Matching a target band gap within a set of crystals that contain tellurium

Among 16 crystals that contain tellurium, we look for one with a band gap of 0.91 eV, within 0.05 eV, calculating the band gap with r2SCAN in VASP 6.6.1 for one candidate at a time. The following table collects the formation energy for each candidate, as obtained in earlier calculations.

| candidate | formation energy (eV/atom) |
|---|---|
| Ag2HgSiTeSe3 (Cm) | -0.264 |
| AgSbTe2 (P4/mmm) | -0.042 |
| ZrRuTe (half-Heusler) | -0.833 |
| Zn7Hg2Te6S3 (Cm) | -0.522 |
| Zn6Te5S (P-4m2) | -0.605 |
| PdTe (rock salt) | -0.295 |
| Zn2CdHgTe2Se2 (Cmm2) | -0.539 |
| CdHg3Pb2Te4Se2 (Cm) | -0.344 |
| Pb4Te2SeS (C2/m) | -0.579 |
| ScGeBiTe4 (Cmme) | -0.483 |
| Ge3SnTe2Se2 (Pmmm) | -0.094 |
| Cd3PbTe4 (P-43m) | -0.455 |
| PdPt3Te5Se3 (R3) | -0.258 |
| In2TeSe (P4/mmm) | -0.159 |
| Al3InCu2Au2Te8 (C2) | -0.370 |
| Sn2Te3S (R-3m) | -0.190 |

Earlier results for crystals that contain tellurium show that those with a higher formation energy mostly have a smaller band gap, and we use this to guide the choice among them. The search starts with Zn6Te5S, which gives 1.65 eV. The result exceeds the target, which points to a higher formation energy. We therefore take PdTe (-0.295 eV/atom) and obtain 0.00 eV. A linear estimate from the two latest results points to a formation energy around -0.466 eV/atom, and Cd3PbTe4 (-0.455 eV/atom) is the nearest candidate still left. It gives 0.77 eV. From a linear estimate based on the last two results, the target corresponds to a formation energy near -0.484 eV/atom. The closest remaining candidate is ScGeBiTe4 (-0.483 eV/atom), which yields 0.00 eV. The rule of thumb fails for ScGeBiTe4, whose result moved away from the target. The formation energy is clearly not all that counts, but we keep going. To bring the result up, we pick a crystal with a lower formation energy, namely Zn2CdHgTe2Se2 (-0.539 eV/atom), and obtain 0.57 eV. Drawing a straight line through the last two points, we expect the target at a formation energy of roughly -0.572 eV/atom. Pb4Te2SeS, at -0.579 eV/atom, is the nearest of those remaining and gives 0.88 eV. This is within the tolerance of the target value, so this crystal is the one we were looking for, found after six runs.